The band gap of crystals that contain magnesium and the search for a given value

The question was which of 11 crystals that contain magnesium has a band gap of 4.5 eV, within 0.1 eV. The band gap had to be calculated with AM05 in Quantum ESPRESSO for one candidate at a time.

As a starting point, here are the volumes per atom of the candidates from earlier calculations.

| candidate | volume per atom (Å³) |
|---|---|
| MgO (rock salt) | 9.43 |
| MgHgTe2 (I-42d) | 34.51 |
| Mg3Al (Cu3Au type) | 20.79 |
| LaMg (CsCl type) | 30.18 |
| Mg3HgSeS3 (P3m1) | 24.38 |
| YMg (CsCl type) | 26.86 |
| MgSe (rock salt) | 20.33 |
| MgBeHg2Te4 (P3m1) | 31.64 |
| MgMoPb2O6 (I4/m) | 12.54 |
| MgO (zinc blende) | 12.08 |
| LaMg2 (cubic Laves) | 27.52 |

Among crystals that contain magnesium, a larger volume per atom has mostly gone together with a smaller band gap in earlier results, and this guided the search.

Starting with Mg3Al, I obtained a band gap of 0.0 eV.

That is too low, so I took a crystal with a smaller volume per atom next: MgO (zinc blende), with a volume per atom of 12.08 Å³. It gave 3.5 eV.

A linear estimate from the last two results gives a volume per atom of about 9.59 Å³. The closest remaining candidate is MgO (rock salt), with 9.43 Å³, which gave 4.6 eV.

This crystal is therefore the one sought, found after three runs.